This section finds the biaxial strain in the (001) plane that gives Fe2Ni2Pd3Pt (Pmm2) a volume per atom of 13.11 Å³. The tolerance is 0.02 Å³. PBEsol calculations in VASP 6.6.1 are used. The available settings are -0.8, 0, +0.8 and +1.6 %. No other settings can be run.

At +0.8 %, the first run gives 13.06 Å³.

The current result is too low. It is known that stretching a crystal usually gives it more volume. This points to +1.6 %, which gives 13.14 Å³. The results for +0.8 % and +1.6 % lie on either side of 13.11 Å³. The two settings are neighbours, and both results miss the tolerance. +1.6 % is the closest, with 13.14 Å³. A straight line between the results reaches the target at roughly +1.30 %.